We look for the biaxial strain in the (100) plane that brings the density of AlInCu2O4 (P2/m) to 5.81 g/cm³, within 0.01 g/cm³, using r2SCAN calculations in VASP 6.6.1. We can compute the crystal only at -1, -0.5, 0, +0.5 and +1 %.

Starting at 0 %, we get 5.87 g/cm³.

The value so far is too high. Since stretching a crystal usually lowers its density, the next run moves to +1 %, which gives 5.81 g/cm³.

This one is within the tolerance, and the search finishes.